Selecting a crystal from crystals of four elements by its effective electron mass

To find the crystal among 11 crystals of four elements whose effective electron mass is 0.78 mₑ, within 0.03 mₑ, the candidates were calculated one by one with SIESTA 5.4.2 at the PBEsol level. For each of the candidates, the minimum direct gap had already been calculated previously, and the values are listed below.

| candidate | minimum direct gap (eV) |
|---|---|
| CsLaAsCl (R3m) | 1.6 |
| Al2GaSbAs2 (I-4m2) | 0.9 |
| ZnCdSnO4 (Pmma) | 0.5 |
| Sc2AlBiO6 (P-6m2) | 2.1 |
| SiGeSnN4 (I2_12_12_1) | 1.8 |
| MgCdSn2P4 (I-4) | 1.0 |
| SrCaNCl (R3m) | 2.1 |
| MgCdHgSe3 (P3m1) | 0.4 |
| Zn6TeSe4S (P3m1) | 0.4 |
| CaZr2PbO6 (Amm2) | 3.1 |
| CdPbTeS (P3m1) | 1.2 |

Among crystals of four elements, previous results suggest that when the minimum direct gap is larger, the effective electron mass is mostly larger too, so this relation was used to select candidates.

The first calculation was done for Sc2AlBiO6, and the result is 0.67 mₑ.

This is too low, so the next candidate should have a larger minimum direct gap: CaZr2PbO6, with a minimum direct gap of 3.1 eV, which gives 0.79 mₑ.

That is within the tolerance, which identifies this crystal as the one being searched for.